Here is the question. Which of these 11 crystals that contain manganese has a maximum atomic spin moment of 3.518 μB, within 0.030 μB? We calculate the maximum atomic spin moment one candidate at a time, with r2SCAN in the unnamed code. First, the known values. Earlier calculations give each candidate's volume per atom, as listed here.

<table>
<tr><th>candidate</th><th>structure</th><th>volume per atom (Å³)</th></tr>
<tr><td>Mn4Ni7Pt5</td><td>Cmm2</td><td>12.9</td></tr>
<tr><td>ThMn2</td><td>P6_3/mmc</td><td>20.3</td></tr>
<tr><td>MnIn2F4</td><td>I4/mmm</td><td>17.2</td></tr>
<tr><td>SrMn2BiO6</td><td>I4mm</td><td>11.6</td></tr>
<tr><td>Mn3Co2Ni7</td><td>P2/m</td><td>11.3</td></tr>
<tr><td>MnPd</td><td>CsCl type</td><td>15.0</td></tr>
<tr><td>MnCo3</td><td>Cu3Au type</td><td>11.7</td></tr>
<tr><td>MnFeF6</td><td>R-3</td><td>14.2</td></tr>
<tr><td>MnCoAuGe</td><td>F-43m</td><td>15.0</td></tr>
<tr><td>Mn3Ga2InNi6</td><td>P-3m1</td><td>12.6</td></tr>
<tr><td>Ba2Mn2As2O</td><td>P6_3/mmc</td><td>24.5</td></tr>
</table>

Earlier results give us a hint for crystals that contain manganese. Those with a larger volume per atom mostly have a larger maximum atomic spin moment as well. We let this guide the choice.

The search begins with MnCoAuGe. Its maximum atomic spin moment is 4.085 μB. Above target. We go to Mn3Co2Ni7, with its smaller volume per atom of 11.3 Å³, and get 3.548 μB. That is close enough to the target. This crystal is the one, and it took two runs to find.